# Screening crystals that contain nitrogen for a required effective hole mass

We look among 8 crystals that contain nitrogen for one with an effective hole mass of 1.16 mₑ, to within 0.04 mₑ. Each candidate is calculated separately with optB86b-vdW in VASP. For each candidate we already have the band gap from previous calculations, as listed here:

```
candidate	structure	band gap (eV)
Li2GeN2	I4/mmm	1.146
ScInN2	R-3m	1.869
ScAlN2	P4/mmm	0.700
Y2Sc5InN8	C222	0.495
Li2CN2	I4/mmm	3.616
B2PN	P-6m2	0.503
Li2SiN2	I4/mmm	0.784
TiSiN2O	Cc	2.467
```

We rely on a trend seen earlier for crystals that contain nitrogen: where the band gap is larger, the effective hole mass is mostly larger as well. This helps decide which candidate comes next.

We start with ScInN2. It gives 0.42 mₑ. The result falls short, so we pick Li2CN2, with a larger band gap of 3.616 eV. Its result is 1.14 mₑ. This crystal meets the target of 1.16 mₑ within the tolerance, so it is the one we were looking for, found after two runs.